# Setting the effective electron mass of AlGa3In2N6 (Cm) with the share of Ga replaced by Sc: a worked example

The target is an effective electron mass of 0.303 mₑ for AlGa3In2N6 (Cm). A deviation of up to 0.005 mₑ is acceptable. We change the share of Ga replaced by Sc and calculate with RPBE in GPAW. All structures had been relaxed in advance. That relaxation used PBEsol, a different method. Only the following settings can be chosen for a run: 0, 33.3, 66.7 and 100 %.

At 0 %, the first calculation yields 0.145 mₑ. A result that is too low at the outermost setting leaves only one direction open. The subsequent run therefore used 66.7 %, for which the value was 0.292 mₑ. We are getting closer. To reach the target, we go further, to 100 %. This yields 0.316 mₑ. The search ends without a match. The target is 0.303 mₑ. It lies between the results for 66.7 % and 100 %, which are neighbouring settings. Neither result is within the tolerance. 66.7 % comes closest, with 0.292 mₑ. By linear interpolation, the target would be reached at about 82 %.